The search covers 13 crystals that contain cadmium and seeks an effective hole mass of 0.372 mₑ, within 0.040 mₑ. Each step is one r2SCAN calculation in VASP 6.6.1.

The minimum direct gap of each candidate is known from earlier calculations and listed below.

| candidate | structure | minimum direct gap (eV) |
|---|---|---|
| CsKCdSe2 | P-4m2 | 1.521 |
| BaCd2AsP | P4mm | 0.809 |
| Zn4CdS5 | R3m | 2.119 |
| MgZnCdO3 | P2_1/m | 1.738 |
| Cd2TeS | P-4m2 | 0.920 |
| NaCdBO3 | C2/c | 2.703 |
| Cd5TeSe3S | Imm2 | 0.902 |
| Sc4ZnCdO8 | F-43m | 3.629 |
| In4CdP4S | R3m | 0.918 |
| Zn2Cd4Se5S | P3m1 | 1.158 |
| AlInCdTe4 | I-4 | 1.810 |
| Cd4TeSe2S | Cm | 0.886 |
| ZnCdHgSe3 | Cm | 0.556 |

The choice uses a trend from earlier results for crystals that contain cadmium: where the minimum direct gap is larger, the effective hole mass is mostly larger.

1. Starting with Cd4TeSe2S, the calculation gives 0.276 mₑ.
2. Since the value is too low, the next candidate has a larger minimum direct gap: Zn2Cd4Se5S, with 1.158 eV. Result: 0.349 mₑ.

That is the crystal we were looking for, found after two runs.